Adjusting biaxial strain in the (001) plane to reach a target maximum zone-centre phonon frequency without LO shift for AlInPt (half-Heusler)

Using PET-OMat-S in UPET 0.3.1, I search for the biaxial strain in the (001) plane that gives AlInPt (half-Heusler) a maximum zone-centre phonon frequency without LO shift of 226.3 cm⁻¹, with a tolerance of 1.0 cm⁻¹. Only the following settings can be used for a run: 0, +1.2, +2.4 and +3.6 %.

The run at 0 % comes first and gives 199.5 cm⁻¹. Because the first run, at the end of the range, gave a value that was too low, I could only move in one direction. I chose +2.4 % and obtained 217.7 cm⁻¹. Drawing a straight line through the last two points, I expect the target at about +3.5 %. The run at +3.6 %, the nearest setting, gives 225.8 cm⁻¹. This result is close enough to the target of 226.3 cm⁻¹, and I end the search after three runs.